## Matching the volume per atom of Si9Ge5 (C2) to a goal through the biaxial strain in the (001) plane

The question here is at which biaxial strain in the (001) plane the volume per atom of Si9Ge5 (C2) reaches 21.112 Å³, within 0.030 Å³. We answer it with Tersoff calculations in LAMMPS 22 Jul 2025. The available settings are limited to -0.8, 0, +0.8 and +1.6 %.

At 0 %, the first calculation yields 20.908 Å³. Our current value is too low, and stretching a crystal usually gives it more volume. The search therefore moves to +1.6 %, which gives 21.340 Å³. From a straight line through the previous two runs, the estimate is about +0.76 %. The next run is at +0.8 %, as near to it as we can get, giving 21.124 Å³. The result is close enough to the target, so we are done after three runs.